Finding a target minimum direct gap among crystals of space group Cmc2_1

Among 11 crystals of space group Cmc2_1, which one has a minimum direct gap of 1.142 eV (within 0.100 eV)? We compute candidates singly with LDA in SIESTA 5.4.2. All structures were relaxed with PBEsol before these calculations. The mean atomic mass is known beforehand for every candidate, as the table shows.

| candidate | mean atomic mass (u) |
|---|---|
| Si2N2O | 20.04 |
| MgZn2Se2S | 57.51 |
| NaSi2N3 | 20.20 |
| Zr3N2O3 | 43.71 |
| YInPb2Se5 | 112.55 |
| Ba2YInSe5 | 97.03 |
| Ge2N2O | 37.85 |
| MgCd2Se2S | 73.19 |
| MgZn2O3 | 33.84 |
| Ga2InN3 | 49.38 |
| Ca2YInSe5 | 75.42 |

To choose candidates, we use a trend from earlier results: among crystals of space group Cmc2_1, a higher mean atomic mass mostly comes with a smaller minimum direct gap.

1. First we compute Ga2InN3 and find a minimum direct gap of 0.984 eV.
2. We need a lower mean atomic mass and take Ge2N2O, with 37.85 u. It returns 2.836 eV.
3. Fitting a straight line to the last two results places the target at a mean atomic mass of about 48.40 u. Zr3N2O3, at 43.71 u, is the closest of those left, and its result is 2.746 eV.

The results so far and the search rule put the mean atomic mass of the wanted crystal between 43.71 u and 49.38 u. No untried candidate falls in that range, so the search ends without a match. The closest result belongs to Ga2InN3, with 0.984 eV.